For Sb2SeSI2 (single layer), the aim is an effective electron mass of 0.48 mₑ, within 0.01 mₑ. The question is what biaxial strain in its plane gets there, and PBE+D3(BJ) calculations in ABINIT answer it. Here the choice is restricted: a run can be set up at -3, 0, +1.5 and +3 %, but nowhere else.

To begin with, a calculation at -3 % yields 0.51 mₑ. With the first run at a limit of the range and its value too high, the remaining candidates all lie on one side. Trying 0 % next gives 0.47 mₑ. Close enough: the search is complete.